## Ionisation energy of PbO (single layer) versus biaxial strain in its plane: search for a target value

Target: an ionisation energy of 5.04 eV for PbO (single layer), within 0.01 eV. The biaxial strain in its plane is varied, and each run is calculated with r2SCAN+rVV10+SOC in the unnamed code. Runs can be made at 0, +0.75, +1.5 and +3 % and at no other settings.

We start at 0 % and obtain 5.09 eV. With the value of the first run too high at the extreme setting, the search can proceed in one direction only. It continues with +0.75 %, giving 5.04 eV. This satisfies the target within tolerance, and the search ends.